It is to be determined at which biaxial strain in the (100) plane a volume per atom of 16.42 Å³ ± 0.02 Å³ is obtained for W4Mo (C2/m). PET-OMat-S calculations are run in UPET for this. No settings other than 0, +0.8, +1.6 and +2.4 % are accessible for the runs.

A starting run at 0 % yields 16.10 Å³.
It is known that stretching a crystal usually gives it more volume. With the current value too low, the search was therefore moved to +0.8 %, which gave 16.25 Å³.
About +1.71 % is obtained as a linear estimate from the last two runs. +1.6 % is the nearest setting available, and 16.41 Å³ is found there.
The result lies close enough to the target, and no further runs are needed. In total, three runs were made.

For reference, all runs are collected below in the order in which they were made.

```
strain (%)	volume per atom (Å³)
0	16.10
0.8	16.25
1.6	16.41
```